The band gap of Sc2TeS2 (Immm) as a function of biaxial strain in the (100) plane

Using GLLB-SC in GPAW 26.7.0, I searched for the biaxial strain in the (100) plane that brings the band gap of Sc2TeS2 (Immm) to 1.75 eV, within 0.01 eV. I took the crystal structures as relaxed with r2SCAN and did not relax them again. The settings are limited to 0, +1.5, +3 and +4.5 %, so any run has to use one of them.

At 0 %, the first run gave 1.84 eV.
Starting from the extreme setting gave a result above the target, so there was only one direction left to go. I moved to +3 %, and the result was 1.66 eV.
Drawing a straight line through the last two results, I expected the target near +1.5 %. The closest setting I could use was +1.5 %, which gave 1.75 eV.
The value of 1.75 eV at +1.5 % is close enough to 1.75 eV. In total I needed three runs.